**Finding the biaxial strain in the (0001) plane that sets the mean nearest-neighbour distance of GeC (wurtzite)**

At which biaxial strain in the (0001) plane does the mean nearest-neighbour distance of GeC (wurtzite) reach 1.9575 Å, within 0.0020 Å? We answer this with PET-OMat-S calculations in UPET. The search is limited to -2.25, -1.5, -0.75 and 0 %. Runs at other settings are not possible.

The first run, at 0 %, gives 1.9910 Å.

So far the result is too high. We know that stretching a crystal usually moves its atoms apart. This points to −1.5 %, which gives 1.9687 Å.

A straight line through the last two runs reaches the target near −2.25 %. The closest available setting is −2.25 %, which gives 1.9578 Å.

That is close enough to 1.9575 Å. The search stops after three runs.